### Tuning the volume per atom of TiAl (P4/mmm) by strain along [100] under uniaxial stress

Aim: to find the strain along [100] under uniaxial stress at which the volume per atom of TiAl (P4/mmm) reaches 16.005 Å³, within 0.010 Å³. Method: MACE-MPA-0 calculations in MACE 0.3.16. The available settings are limited to -2, -1, 0, +1 and +2 %, and each run uses one of these.

The first run is made at 0 % and gives 16.148 Å³. At this stage the result is too high, and stretching a crystal usually gives it more volume. Setting -1 % is therefore run next. It gives 16.076 Å³. Drawing a straight line through the two latest results puts the target near -2.0 %, so the next run is at -2 %. It gives 16.002 Å³. With this result inside the tolerance, the search is concluded.

All calculations performed are summarised in the following table, in chronological order.

```
strain (%),volume per atom (Å³)
0,16.148
-1,16.076
-2,16.002
```